The density of 12 crystals of four elements is calculated one candidate at a time, with MACE-MPA-0+D3(BJ) in MACE 0.3.16, until one reaches 4.768 g/cm³ within 0.090 g/cm³.

Known mean atomic mass of the candidates:

```
candidate    structure  mean atomic mass (u)
Al2In2Sb3P        Pmm2                 84.98
Mg4GeSnO8         P2/m                 29.75
Mg4HfTiO8       P222_1                 32.25
Ga2Tl2TeSe3       P3m1                114.09
Bi2Sb2Te5S          Pm                133.15
CaZr2PbO6         Amm2                 52.57
KLaHf2O6        P4/mmm                 63.10
Al2GaInSb4       P-4m2                 90.69
BaTiSO2         P4/mmm                 49.85
BiSb6AsSe12         Pm                 98.11
SrCaZr2O6         P4mm                 40.61
CuBiAsCl           R3m                 95.72
```

The choice is guided by earlier results for crystals of four elements: a higher mean atomic mass usually comes with a higher density. The first candidate is Ga2Tl2TeSe3, with a density of 6.809 g/cm³. This is too high, so the next candidate has a lower mean atomic mass: BaTiSO2, with 49.85 u. It gives 5.176 g/cm³. The last two results, joined by a straight line, suggest a mean atomic mass of about 33.80 u. The nearest candidate still available is Mg4HfTiO8 at 32.25 u. It gives 4.743 g/cm³. This meets the target within the tolerance, so the search ends here with this crystal.